# TaNbRu2 (I4/mmm): pressure required for a target density

For TaNbRu2 (I4/mmm), the pressure giving a density of 12.741 g/cm³ within 0.020 g/cm³ is located with PBE calculations in VASP. Computations were restricted to 0, 2.5, 5, 7.5 and 10 GPa.

A first run at 0 GPa gives 12.372 g/cm³. As pressure raises the density and the result so far is too low, the search moves to 5 GPa, giving 12.616 g/cm³.

From a straight line through the last two results, the target lies at about 7.6 GPa. We run at 7.5 GPa, the nearest setting available, and obtain 12.733 g/cm³. This is within tolerance of the target, and the search ends.